# Searching among films with (001) faces for a chosen ionisation energy

This section searches 16 films with (001) faces for one with an ionisation energy of 7.5 eV, to within 0.2 eV. Candidates are calculated one at a time with PBE+D3(BJ) in VASP 6.6.1. The geometries were taken from an earlier relaxation with PBEsol.

Earlier calculations give the band gap for each candidate, as shown in the following table.

```
candidate     crystal structure              film  band gap (eV)
Na3AlP2(001)               Ibam             9.0 Å           1.05
GeSnO4(001)              P2_1/c             4.9 Å           1.09
SiGeSn(001)                C2/m   5.3 Å, H-capped           1.29
Ca3AsN(001)                Pnma            13.3 Å           0.48
BeO(001)               P4_2/mnm            12.1 Å           5.52
KClO4(001)                 Pnma             7.3 Å           5.64
SiGeO4(001)                  C2             6.3 Å           2.87
SnO2(001)                rutile             6.4 Å           0.84
Na3PS4(001)               I-43m             6.9 Å           2.68
SrMgO2(001)                Pnma            10.8 Å           2.88
ZnO(001)              rock salt            10.7 Å           0.80
KCl(001)              rock salt            18.7 Å           5.08
SiO2(001)              P4_12_12             8.8 Å           3.59
Ge(001)                 diamond  10.0 Å, H-capped           1.11
KAgSiO3(001)               C2/c            10.0 Å           2.17
Ba2PbO4(001)             I4/mmm            13.3 Å           1.58
```

Among films with (001) faces, earlier results show that those with a larger band gap mostly also have a higher ionisation energy. This trend guided the choice of candidates.

The first calculation is made for Ba2PbO4(001) and gives 4.0 eV.

The value falls short of the target, and the search therefore moves to a larger band gap. For KCl(001), with a band gap of 5.08 eV, the result is 6.2 eV.

As this is below the target, the next candidate is KClO4(001), whose band gap of 5.64 eV is larger. Its calculation yields 7.5 eV.

This crystal therefore meets the target of 7.5 eV, and no further candidates need to be examined.